I looked for the pressure that brings the volume per atom of Au3Ge (Fm-3m) to 17.78 Å³, within 0.10 Å³, using PET-OMat-S in UPET and trying one setting after another. Bear in mind that the calculations can be set up at 0, 5, 10 and 15 GPa and at no other settings.

The first run, at 0 GPa, gave 18.20 Å³.
The value so far was too high, and since pressure lowers the volume per atom, the next setting had to lie on the side that corrects this. I chose 5 GPa, which gave 17.48 Å³.
The search ended without a match. The target of 17.78 Å³ lies between the results for the neighbouring settings 0 GPa and 5 GPa, but neither comes within the tolerance. 5 GPa is the closer one, giving 17.48 Å³. Interpolating linearly between the two, the target would be reached at about 2.9 GPa.